Which of 11 crystals that contain magnesium has a maximum zone-centre phonon frequency without LO shift of 327 cm⁻¹, within 10 cm⁻¹? We calculate the maximum zone-centre phonon frequency without LO shift one candidate at a time with PET-OMat-S in UPET. For each candidate, the table gives the volume per atom known from earlier calculations.

| candidate | volume per atom (Å³) |
|---|---|
| Mg4Pb4SeS7 (Cm) | 28.179 |
| MgZn3O4 (P3m1) | 12.364 |
| MgZnCd2Se4 (I-4) | 27.449 |
| MgPb2Te2Se (I4mm) | 30.855 |
| MgZnFeNi (Pmm2) | 13.551 |
| MgZnO2 (P-6m2) | 11.610 |
| MgTi (R-3m) | 19.131 |
| BaCaMg4Bi4 (P2/m) | 33.069 |
| MgPbSeS (P3m1) | 31.388 |
| La2MgAu2Sn (P3m1) | 26.761 |
| Mg2CdSe3 (P-3m1) | 21.897 |

Earlier results for crystals that contain magnesium show that those with a larger volume per atom mostly have a lower maximum zone-centre phonon frequency without LO shift. We use this to guide the choice.

1. Mg2CdSe3 comes first. Its maximum zone-centre phonon frequency without LO shift is 301 cm⁻¹.
2. That is too low, so we take a crystal with a smaller volume per atom: MgTi, with 19.131 Å³. It gives 250 cm⁻¹.
3. The result for MgTi moves away from the target, against the rule of thumb, so the volume per atom is not all that counts. The search continues. Since the value is too low, we choose MgZnFeNi, with a smaller volume per atom of 13.551 Å³, and obtain 330 cm⁻¹.

This meets the target 327 cm⁻¹, so this crystal is the one we look for. The search ends after three runs.